**Picking a candidate from crystals with the rock-salt structure with a given bulk modulus**

The question is which of 11 crystals with the rock-salt structure has a bulk modulus of 300.08 GPa, within 9.00 GPa. The bulk modulus is calculated with optB88-vdW in CP2K 2026.2, one candidate at a time. The volume per atom of every candidate is available from previous calculations, listed below.

\begin{tabular}{lr}
\hline
candidate & volume per atom (Å³) \\
\hline
TiSi & 16.6 \\
TaAs & 18.4 \\
VC & 9.1 \\
NbC & 11.4 \\
ZnS & 16.8 \\
CaS & 23.1 \\
TaC & 11.1 \\
SnO & 17.3 \\
PdTe & 22.8 \\
LuS & 19.3 \\
HfC & 12.5 \\
\hline
\end{tabular}

What helps in picking candidates is that, for crystals with the rock-salt structure, earlier results mostly pair a larger volume per atom with a lower bulk modulus.

For ZnS, the first one tried, the bulk modulus is 88.21 GPa. Too low. A smaller volume per atom should help, so TaC is next, with a volume per atom of 11.1 Å³, and it gives 324.88 GPa. A linear estimate from the last two results suggests a volume per atom of about 11.7 Å³. Among those left, NbC is closest with 11.4 Å³. Its result is 297.56 GPa. So this crystal is the one, found after three runs.